This section searches for the share of Pt replaced by Sn that gives PtTe2 (CdI2 type) a mean nearest-neighbour distance of 2.83 Å, with a tolerance of 0.02 Å. All runs use SG4, as implemented in VASP 6.6.1. The available settings are limited to 0, 25, 50, 75 and 100 %.

We start at 50 %, which gives 2.76 Å. This falls short of the target. A second run at 0 % is needed to find the direction, and it gives 2.69 Å. The last step went in the wrong direction, so the next run is at 75 %, on the other side. It gives 2.84 Å. This run is within the tolerance, and the search concludes after three runs. Interpolating between the runs gives about 71.9 % for exactly 2.83 Å.